**Looking through films that contain nitrogen for a target minimum direct gap**

To find, among 13 films that contain nitrogen, the one with a minimum direct gap of 0.98 eV, within 0.09 eV, I calculated the candidates one by one using LDA in SIESTA 5.4.2. From earlier calculations, the mean nearest-neighbour distance of each candidate is already known, as the table below shows.

| candidate | crystal structure | film | mean nearest-neighbour distance (Å) |
|---|---|---|---|
| Zr3Si3Br2N6F4(010) | – | 7 Å, Br at the surface | 1.818 |
| ScN(11-20) | P6_3/mmc | 9.2 Å | 2.065 |
| AlGaAsN(11-20) | P3m1 | 3.5 Å | 1.951 |
| Sc2Ga3N5(110) | – | 8 Å, Sc at the surface | 2.060 |
| ZnSnN2(11-20) | R3m | 5.1 Å | 1.954 |
| ScInN2(110) | P4/mmm | 9.2 Å | 2.201 |
| Zr3Si3N6Cl2F4(010) | – | 7 Å, Cl at the surface | 1.800 |
| Sc5InN6(100) | C2/m | 6.8 Å | 2.192 |
| ZrSiN2F2(010) | – | 7 Å, F at the surface | 1.745 |
| ZnSiN2(11-20) | P3m1 | 9.1 Å | 1.755 |
| InN(110) | zinc blende | 7.1 Å | 2.100 |
| Si3N4(0001) | P6_3/m | 5.9 Å | 1.659 |
| Al4PN3(11-20) | P3m1 | 8.2 Å | 1.900 |

For films that contain nitrogen, earlier results show the mean nearest-neighbour distance and minimum direct gap mostly move in opposite directions: where the mean nearest-neighbour distance is larger, the minimum direct gap is mostly smaller. That guided the choice.

1. The search began with ZnSnN2(11-20), at 0.20 eV.
2. That is too low, so next I took a crystal with a smaller mean nearest-neighbour distance: Zr3Si3Br2N6F4(010), whose mean nearest-neighbour distance is 1.818 Å. It gave 2.80 eV.
3. From a straight line through the last two results I estimated a mean nearest-neighbour distance of about 1.913 Å, and Al4PN3(11-20), at 1.900 Å, was the closest one still untried. Its result was 0.98 eV.

This is therefore the crystal the search was meant to find, reached after three runs.